# Control of formation energy in MgZnO2 (Pmmm) by share of Mg replaced by Cd

We determine, with MACE-MPA-0 calculations in MACE, the share of Mg replaced by Cd that brings the formation energy of MgZnO2 (Pmmm) to −1.4758 eV/atom within 0.0400 eV/atom. The available settings are limited to 0, 33.3, 66.7 and 100 %.

We start at 33.3 %, which gives −1.8080 eV/atom.

The value is below the target. Since a single run gives no direction, a second run follows at 66.7 %, with −1.4945 eV/atom.

This meets the target of −1.4758 eV/atom within the tolerance, and no further runs are needed.